You want to know what share of W replaced by Mo brings the band gap of WO3 (ReO3 type) to 0.239 eV, give or take 0.030 eV. I find out with PBE in the unnamed plane-wave code. The available runs cover 0, 25, 50 and 100 %, with nothing in between.

Starting at 100 %, I get a value of 0.000 eV. A value below the target came from the very first run, which used an extreme setting. Only the settings on the opposite side are left, and 25 % is tried next, giving 0.425 eV.

A straight line through the last two runs reaches the target at about 58 %. The nearest setting available is 50 %, and it gives 0.246 eV. This meets the target 0.239 eV within the tolerance, so no further runs are needed.